### Search among crystals of three elements for a target effective hole mass

Which of 9 crystals of three elements has an effective hole mass of 0.828 mₑ, within 0.030 mₑ? The effective hole mass is calculated one candidate at a time with LDA in VASP. Relaxation of the structures was done earlier with r2SCAN+D3(BJ), not with the method used here.

The minimum direct gap of each candidate is known from earlier calculations:

```
candidate	structure	minimum direct gap (eV)
BiIO	Pnma	1.991
In8Se5S3	Cm	0.394
WSeS	P-3m1	1.635
ZnSnO2	P4mm	1.126
H9C14I	Pnma	2.492
Sn4TeS7	P3m1	0.749
GaIn2Se3	P1	0.343
Al8Se5S3	Cm	1.340
BiSeI	Pnma	1.425
```

Earlier results for crystals of three elements show that those with a larger minimum direct gap mostly have a larger effective hole mass. This guides the choice. We start with Sn4TeS7, which gives 0.470 mₑ. The value is below the target, so we pick a larger minimum direct gap. ZnSnO2 has 1.126 eV and gives 0.826 mₑ. This crystal matches the target. No further candidates are needed.